PBE+D3(BJ) calculations in ABINIT are run on 11 crystals that contain cadmium, one at a time, until one shows a band gap of 2.47 eV within 0.10 eV.

Known formation energies from earlier calculations, one per candidate:

| candidate | structure | formation energy (eV/atom) |
|---|---|---|
| MgCdBr2Cl2 | Cm | -1.51 |
| Mg2CdHgI8 | Pm | -1.01 |
| ZnCdCl4 | C2/m | -1.19 |
| MgCdI4 | P2_1/m | -1.08 |
| MgCdCl4 | C2/m | -1.60 |
| CdHg3Cl8 | P-42m | -0.78 |
| CdHg3Br8 | P-42m | -0.72 |
| CdSnS2 | R3m | -0.41 |
| CdPbI4 | P3m1 | -0.91 |
| CdHg3I8 | P-42m | -0.65 |
| CdPbSeS | P-6m2 | -0.35 |

Earlier results for crystals that contain cadmium show that those with a higher formation energy mostly have a smaller band gap. This guides the choice.

Mg2CdHgI8 is calculated first and gives 1.85 eV.

This is too low, so the next candidate has a lower formation energy: ZnCdCl4, at -1.19 eV/atom. It gives 3.64 eV.

A linear estimate from the last two results places the target near a formation energy of -1.07 eV/atom. The closest candidate left is MgCdI4, at -1.08 eV/atom, which yields 2.43 eV.

This crystal is the match, and the search concludes.